For Ir (fcc), the biaxial strain in the (001) plane giving a density of 21.962 g/cm³ (within 0.060 g/cm³) is determined by a series of PBEsol runs in the unnamed plane-wave code. No settings other than -1.5, 0, +1.5 and +3 % were considered in the runs.

A first run at 0 % gives 22.723 g/cm³. So far the value is too high. +1.5 % is tried next, since stretching a crystal usually lowers its density. It gives 22.328 g/cm³. From the last two runs, a straight line suggests about +2.9 %. The closest setting available is +3 %, which yields 21.936 g/cm³. The target of 21.962 g/cm³ is met within the tolerance, and the search is stopped.

The table below gives every run in the order performed.

| strain (%) | density (g/cm³) |
|---|---|
| 0 | 22.723 |
| 1.5 | 22.328 |
| 3 | 21.936 |